We look for the biaxial strain in the (001) plane that gives MgZnTeSe (Pmm2) a mean nearest-neighbour distance of 2.5492 Å, within 0.0006 Å, using PBEsol calculations in GPAW. The available runs cover 0, +0.5, +1 and +1.5 % and nothing in between.

The search opens at 0 %, where the result is 2.5452 Å. So far the result is too low, and stretching a crystal usually moves its atoms apart. That points the search toward +0.5 %, where the value becomes 2.5489 Å. The value meets the target of 2.5492 Å within the tolerance. The search is complete after two runs.